For TiSnPb2O6 (Fm-3m), we search for the biaxial strain in the (001) plane that brings the density to 8.37 g/cm³, allowing a deviation of 0.01 g/cm³. All runs use SevenNet-l3i5 in SevenNet. Only the following settings are available for runs: 0, +0.75, +1.5 and +2.25 %.

We begin at 0 % and obtain 8.45 g/cm³. At this stage the value is too high. Physics helps with the next step: stretching a crystal usually lowers its density. We therefore choose +0.75 %, which gives 8.37 g/cm³. That is within the tolerance, and the search is complete.